We want the electron affinity of InN (zinc blende) at 4.88 eV, within 0.03 eV, and need the thickness of a film with (110) faces that gets us there. Method: r2SCAN, program: VASP 6.6.1. The available settings are limited to 3.5, 7.1, 10.6 and 14.1 Å, and the answer must be sought among these.

Starting point 3.5 Å, result 4.20 eV.
Since the first run already used an extreme setting and its value was too low, the search can only move one way. 7.1 Å is next and gives 4.61 eV.
Still not there, though the direction is right. At 10.6 Å we get 4.77 eV.
The last step helped but didn't reach the target. Next, 14.1 Å, with 4.87 eV.
That matches 4.88 eV within the tolerance. Search finished.

The table below collects the runs above, oldest first.

| thickness (Å) | electron affinity (eV) |
|---|---|
| 3.5 | 4.20 |
| 7.1 | 4.61 |
| 10.6 | 4.77 |
| 14.1 | 4.87 |